BN (zinc blende): dependence of the Young's modulus on biaxial strain in the (001) plane

The aim is to find the biaxial strain in the (001) plane at which the Young's modulus of BN (zinc blende) equals 894.1 GPa to within 9.0 GPa. Calculations were performed with PBEsol in Quantum ESPRESSO. Within this data set, the setting takes the values -4.5, -3, -1.5 and 0 % only.

The initial calculation at -1.5 % yields 917.3 GPa. The value is too high. To determine the direction of change, a second run at 0 % was made, which gives 872.0 GPa. The target of 894.1 GPa lies between the results for the neighbouring settings -1.5 % and 0 %, but neither is within the tolerance. The closest is 0 %, with 872.0 GPa. Linear interpolation between the two results reaches the target at about -0.7 %.